The task is to find which of 12 films that contain cobalt has a net spin moment per atom of 1.2 μB, within 0.1 μB. The net spin moment per atom is calculated for one candidate at a time with LDA in VASP 6.6.1. Geometries were taken from a prior relaxation with PBEsol. The candidates and their density of states near the Fermi level, known from earlier calculations, are as follows.

| candidate | crystal structure | film | DOS within 0.2 eV of the Fermi level (states/eV per atom) |
|---|---|---|---|
| Co2Pd7(311) | – | 10 Å, Co at the surface | 1.619 |
| CoNi(11-20) | WC type | 3.7 Å | 1.824 |
| AlCoCu(110) | half-Heusler | 3.9 Å | 0.984 |
| AlCoPt(100) | I4mm | 4.1 Å | 1.126 |
| Co3Si2(11-20) | P-6m2 | 5.6 Å | 1.135 |
| AlCoCuW(110) | P4mm | 7.9 Å | 0.875 |
| Fe4Co(001) | I4/mmm | 7.0 Å | 1.271 |
| Co3Si(0001) | P6_3/mmc | 7.9 Å | 1.513 |
| CrCo2Si(110) | Heusler | 3.9 Å | 1.427 |
| Ti2Co3Pt3(111) | – | 8 Å, Pt at the surface | 1.091 |
| La2Co2Se2O3(100) | I4/mmm | 6.0 Å | 0.617 |
| Mn2Co2SiGe(11-20) | P-6m2 | 7.9 Å | 0.998 |

Within films that contain cobalt, earlier results associate a higher density of states near the Fermi level mostly with a larger net spin moment per atom, which guides the choice.

The first candidate is AlCoCuW(110), with a calculated net spin moment per atom of 0.1 μB. The result is too low. The next candidate therefore has a higher density of states near the Fermi level: CrCo2Si(110), at 1.427 states/eV per atom, which gives 0.6 μB. Since the value falls short of the target, the search moves to a higher density of states near the Fermi level and takes CoNi(11-20) (1.824 states/eV per atom). Its result is 1.2 μB. The result agrees with the target of 1.2 μB within the tolerance, and this crystal is therefore the one that was sought.